The aim of this part is to find the biaxial strain in the (010) plane at which the mean nearest-neighbour distance of Si4Ge7Sn (Cm) reaches 2.4396 Å, to within 0.0010 Å, using GFN1-xTB calculations in tblite. Only the settings -2.25, -1.5, -0.75 and 0 % were available for the runs.

I started with a run at 0 %, which gives 2.4646 Å. Physics gives a clear hint here: stretching a crystal usually moves its atoms apart. With the value too high, the next setting to try was -0.75 %, and it produced 2.4563 Å. Drawing a straight line through the last two results, the target would be reached at about -2.26 %. The closest setting available is -2.25 %, and it gives 2.4398 Å. As this falls within the allowed deviation from 2.4396 Å, the search stopped here, having taken three runs in total.